The biaxial strain in the (110) plane that gives K2La2Ti3O10 (I4/mmm) a chosen volume per atom

The target is a volume per atom of 13.34 Å³ for K2La2Ti3O10 (I4/mmm), with a tolerance of 0.02 Å³. The setting varied is the biaxial strain in the (110) plane. Each run uses PBE in VASP. Runs were possible only at the settings -0.8, 0, +0.8 and +1.6 %.

The first run, at 0 %, gives 13.50 Å³. The result so far is too high. It is known that stretching a crystal usually gives it more volume. The next run therefore uses -0.8 %. It gives 13.34 Å³. This value meets the target of 13.34 Å³ within the tolerance. The search is complete.